Using LDA in VASP, we searched for the share of H replaced by O giving a lattice parameter a of 4.7025 Å for ScH2 (fluorite), to within 0.0040 Å. Runs were possible only at 0, 3.12, 6.25 and 12.5 %.

We started at 0 %, which gave 4.6878 Å. Because the first run, at an extreme setting, already gave a value that was too low, the search could only move in one direction. 6.25 % came next and gave 4.7217 Å. A linear estimate from the last two runs put the target near 2.7 %, so we ran at 3.12 %, the closest setting available. It gave 4.7042 Å. This met the target of 4.7025 Å within the tolerance after three runs in total.

For reference, the table gives every run in the order it was made.

```
share replaced (%)   a (Å)
0                   4.6878
6.25                4.7217
3.12                4.7042
```